The aim is to find the thickness of a film with (100) faces that brings the minimum direct gap of Al2O3 (C2/m) to 4.574 eV, to within 0.005 eV. Each run is a calculation with PBEsol in VASP 6.6.1. Calculations are available only at 5.7, 11.5, 17.2 and 22.9 Å.

A first run at 11.5 Å yields 4.514 eV.

The result lies below the target. Since one run cannot show the direction, a second one is made at 22.9 Å. It yields 4.571 eV. The result is within the tolerance, and with that the search is complete after two runs.